Among 10 crystals of space group Imm2, I looked for one with an effective electron mass of 0.14 mₑ, give or take 0.03 mₑ. Each candidate was calculated separately with revTPSS in VASP.

These are the minimum direct gap values from earlier calculations, one per candidate:

```
candidate   minimum direct gap (eV)
MgZn2Hg2S5                     1.14
SiGeSn2O8                      1.67
Zn3TeSeS                       1.34
LaLuAl2O6                      4.36
Zr2SiGeO8                      2.33
Cd3TeSeS                       0.68
Zn2Hg2PbS5                     1.31
Al3B2As3P2                     0.49
LaScAl2O6                      3.73
YAlGaN3                        1.45
```

What helps here is that, in earlier results for crystals of space group Imm2, a larger minimum direct gap has mostly come with a larger effective electron mass. So the minimum direct gap can guide which one to check. I started with YAlGaN3, which gives 0.18 mₑ. Since the result is above the target, I picked a crystal with a smaller minimum direct gap, Zn3TeSeS with 1.34 eV, and got 0.13 mₑ. This crystal fits 0.14 mₑ, which means the search is over after two runs.